Search over strain along [001] under uniaxial stress for a set mean nearest-neighbour distance of Si8GeC7 (Pm)

Aim: find the strain along [001] under uniaxial stress at which Si8GeC7 (Pm) has a mean nearest-neighbour distance of 1.914 Å (tolerance 0.001 Å). Method: PBE, run in GPAW. Possible settings for the runs: -2.4, -1.2, 0, +1.2 and +2.4 % only.

First run at 0 %: 1.923 Å. -2.4 % next, because the value is too high and stretching a crystal usually moves its atoms apart. Result: 1.905 Å. From a linear estimate the target lies at about -1.2 %. The run at -1.2 %, as near as is available, gives 1.914 Å. Inside the tolerance, so search finished. Total: three runs.